## A hunt through crystals that contain scandium for a given transverse speed of sound

We look among 13 crystals that contain scandium for a transverse speed of sound of 4.134 km/s, within 0.100 km/s. The transverse speed of sound is computed for a single candidate at a time, using PBEsol in VASP. The table below gives the mean atomic mass of each candidate, which is known in advance.

```
candidate,mean atomic mass (u)
LuScNi2Sb2 (R3m),97
ScAlGa2N4 (Pm),33
Sc2AlInN4 (R3m),36
ScGaAg2S4 (I-42m),57
Y3ScAg4 (Im-3m),93
ScAl2InO6 (P-3m1),31
Sc3TlC (Pm-3m),70
ScAlO3 (P3m1),24
Sc5InN6 (P-3m1),35
Sc2Ga2InN5 (C2/m),41
ScBSe3 (R-3c),59
ScPdSi (P-62m),60
RbScHf2O6 (P4/mmm),58
```

For crystals that contain scandium, earlier results point one way. When the mean atomic mass is higher, the transverse speed of sound is mostly lower. That helps decide which candidate to try. ScPdSi comes first. It gives 3.418 km/s. Too low. Sc2Ga2InN5 has a lower mean atomic mass, namely 41 u, so it comes next. It gives 4.230 km/s. The result is within the tolerance of the target value. This crystal is the answer.